Which of 15 crystals of space group P6_3/mmc has a minimum direct gap of 2.3 eV, within 0.1 eV? The minimum direct gap is calculated with r2SCAN in VASP, one candidate at a time. All structures used here come from an earlier relaxation with PBE.

The mean atomic mass of each candidate is already known and is listed below.

| candidate | mean atomic mass (u) |
|---|---|
| RbLiTe2 | 86.9 |
| CuScO2 | 35.1 |
| CsLiTe2 | 98.8 |
| LiO | 11.5 |
| Zn2Al2O5 | 29.4 |
| LiBiO2 | 62.0 |
| Zn2In2O5 | 48.9 |
| AlCuO2 | 30.6 |
| InCuO2 | 52.6 |
| Ba3BiN | 127.0 |
| NaBiO2 | 66.0 |
| GaAgO2 | 52.4 |
| NaLiO | 15.3 |
| Li3Sb | 35.6 |
| Zn2Ga2O5 | 38.9 |

To choose among the candidates, we use what earlier results show for crystals of space group P6_3/mmc: a higher mean atomic mass mostly comes with a smaller minimum direct gap.

Candidate 1 is AlCuO2. The calculation gives 3.0 eV.

Too high, so a higher mean atomic mass is wanted next. InCuO2, with 52.6 u, gives 1.0 eV.

A straight line through the last two results puts the target at a mean atomic mass of about 38.3 u. Of the crystals left, Zn2Ga2O5 comes nearest, at 38.9 u, and gives 1.5 eV.

Since the value lies below the target, we take CuScO2, whose mean atomic mass is lower at 35.1 u. Its result is 2.6 eV.

Since the value lies above the target, we take Li3Sb, whose mean atomic mass is higher at 35.6 u. Its result is 2.4 eV.

This crystal is the one that was looked for, so the search stops here.